Target for VMoC2 (Pmma): a density of 6.98 g/cm³, within 0.01 g/cm³. I vary the biaxial strain in the (010) plane and calculate each setting with PBE in VASP. My calculations are restricted to 0, +0.5, +1 and +1.5 %, so the answer has to come from those runs.

I start at 0 %, which gives 7.12 g/cm³. Stretching a crystal usually lowers its density. With the current value too high, that points me to +0.5 %, and the run there gives 7.07 g/cm³. The linear estimate from the last two runs is about +1.40 %. Nearest setting available: +1.5 %. Result: 6.98 g/cm³. That is within the tolerance, so I stop here after three runs.